Target: a band gap of 1.154 eV, within 0.100 eV, among 12 crystals that contain sulfur. Each candidate is calculated in turn with HSE03 in VASP. Prior to the calculations, each structure was relaxed with PBE. Known values of mean atomic mass for all candidates are given in the following table.

| candidate | mean atomic mass (u) |
|---|---|
| AlAgSeS (Cc) | 61 |
| TiPbSO2 (Amm2) | 64 |
| MgCd3S4 (Pm-3m) | 61 |
| NaLiS2 (P-6m2) | 24 |
| LaFeS3 (cubic perovskite) | 58 |
| FeSO4 (Cmcm) | 25 |
| LiAgGeS3 (P2_1) | 47 |
| Hg6TeSe2S3 (P3m1) | 132 |
| MnZnSO (P3m1) | 42 |
| NaBiS2 (Fdd2) | 74 |
| Ag4SeS (Amm2) | 90 |
| Hg2SeS (P3m1) | 128 |

As earlier results for crystals that contain sulfur show, a higher mean atomic mass usually means a smaller band gap. Candidates are chosen with this in mind.

Run 1: NaLiS2, with 2.006 eV. With the result too high, the search moves to LiAgGeS3, whose mean atomic mass is 47 u, a higher value. It yields 2.403 eV. Contrary to the trend, LiAgGeS3 moves the result away from the target. The search proceeds with mean atomic mass as a rough guide only. With the result too high, the search moves to Ag4SeS, whose mean atomic mass is 90 u, a higher value. It yields 1.222 eV. That matches the target of 1.154 eV, and the search ends after three runs.